For RhGe (CsCl type), the shear strain between [110] and [001] is sought at which the mean nearest-neighbour distance equals 2.64 Å to within 0.01 Å. The runs use PBE in Quantum ESPRESSO. Calculations can be done at 0, +2.25, +4.5 and +6.75 % and at no other setting.

The first run, at 0 %, gives 2.66 Å.

A value that is too high at the outermost setting leaves a single direction open. The search therefore continues with +2.25 % and obtains 2.64 Å. This agrees with 2.64 Å to within the tolerance, and the search is complete.